# Screening crystals that contain germanium for a chosen maximum zone-centre phonon frequency without LO shift

The problem is to find which of 10 crystals that contain germanium has a maximum zone-centre phonon frequency without LO shift of 483 cm⁻¹, within 30 cm⁻¹. The maximum zone-centre phonon frequency without LO shift is calculated with PBEsol in Quantum ESPRESSO, for one candidate at a time.

For all candidates, the mean atomic mass is known in advance. The values are as follows.

| candidate | mean atomic mass (u) |
|---|---|
| Co2NiGe (Heusler) | 62 |
| SiGeO4 (P-42_1m) | 27 |
| LiGeBO4 (I-4) | 22 |
| V3Ge (Pm-3n) | 56 |
| CaScGeH (P-6m2) | 40 |
| Li2CdGeO4 (C2/m) | 33 |
| MgGeSe3 (R-3) | 67 |
| GeSiC2 (P3m1) | 31 |
| SiGe (P-3m1) | 50 |
| ZnCoRuGe (F-43m) | 75 |

The choice is guided by a tendency seen in earlier results for crystals that contain germanium: a higher mean atomic mass mostly goes with a lower maximum zone-centre phonon frequency without LO shift.

1. We begin with V3Ge, for which the calculation gives 279 cm⁻¹.
2. The result falls short of the target. We therefore turn to CaScGeH, whose mean atomic mass is lower at 40 u, and obtain 1084 cm⁻¹.
3. A straight line through the last two results puts the target at a mean atomic mass of about 52 u. Of the remaining candidates, SiGe comes nearest (50 u), and it gives 480 cm⁻¹.

This meets the requirement, and the search is complete after three runs.